We seek the share of Si replaced by Ge at which TaSi2 (P6_222) has a lattice parameter c of 6.61 Å, to within 0.02 Å. The lattice parameter c is calculated with PBEsol using VASP. Consider only 0, 16.7, 66.7, 83.3 and 100 %, since runs at any other setting are not possible here.

Start with 16.7 %. The result is 6.58 Å. The value is below the target, and a single point gives no direction. We therefore try 0 %, which gives 6.56 Å.

Wrong direction. We try 66.7 % instead, which gives 6.67 Å. The settings 16.7 % and 66.7 % are neighbours, and the target 6.61 Å lies between their results, but neither result is within the tolerance. The closer of the two is 16.7 %, with 6.58 Å. Linear interpolation between the two results reaches the target at about 33 %.